# Determining the biaxial strain in the (001) plane that yields a target minimum direct gap in RbBr (CsCl type)

The question considered here is which biaxial strain in the (001) plane brings the minimum direct gap of RbBr (CsCl type) to 4.03 eV, to within 0.01 eV. It is answered by calculations in FLEUR MaX-R8.1 with LDA (VWN). Prior to these calculations, the crystal structures were relaxed with LDA. Runs were possible at -2, -1, 0, +1 and +2 % only, and the discussion below is confined to these settings.

The first calculation, at -1 %, gives 4.30 eV. The result is too high. Since one run alone does not indicate the direction in which to proceed, a further calculation follows at +1 %, which yields 4.15 eV. From the last two runs, a linear estimate gives about +2.6 %. Of the available settings, +2 % lies closest, and it yields 4.03 eV. This lies within the tolerance, and the search therefore ends after three runs.